**Setting the mean nearest-neighbour distance of LiInO2 (I4_1/amd) through the pressure**

The question is at which pressure the mean nearest-neighbour distance of LiInO2 (I4_1/amd) reaches 2.1516 Å, within 0.0030 Å. It is answered by calculations with PET-MAD-S 1.6 in UPET. At settings other than 0, 5, 10 and 20 GPa, no runs could be done.

The calculation at 10 GPa serves as a starting point and gives 2.1353 Å. The current result is too low, and pressure usually brings the atoms closer together. This fixes the side on which the next setting is chosen. At 0 GPa the calculation gives 2.1652 Å. A linear estimate from the last two results places the target near 4.5 GPa. The run is made at 5 GPa, the closest available setting, and yields 2.1506 Å. The result therefore agrees with the target of 2.1516 Å within the tolerance, and no further run is needed.